Among 8 crystals of space group Fd-3m that contain germanium, we look for a density of 5.972 g/cm³. Anything within 0.100 g/cm³ will do. The density comes from PBE calculations in the unnamed plane-wave code, done for one candidate after another.

The table below lists the mean atomic mass of each candidate. These values are already known.

```
candidate  mean atomic mass (u)
PtGe                      133.9
TiGe                       60.2
GeN                        43.3
NiGe                       65.7
MoGe                       84.3
Si2Ge3                     54.8
CuGe                       68.1
Ge                         72.6
```

We can use a trend seen in crystals of space group Fd-3m that contain germanium. Those with a higher mean atomic mass mostly have a higher density.

First up: Si2Ge3. We get a density of 3.237 g/cm³. To bring the value up, the next candidate has a higher mean atomic mass: MoGe (84.3 u). The result is 8.715 g/cm³. From a straight line through the last two results, we expect the target near a mean atomic mass of 69.5 u. Among those left, CuGe is nearest, with 68.1 u. There we get 7.303 g/cm³. A linear estimate from the last two results points to a mean atomic mass near 52.8 u. The closest remaining candidate is TiGe, with 60.2 u. Its result is 5.955 g/cm³. That is our crystal. In total we made four runs.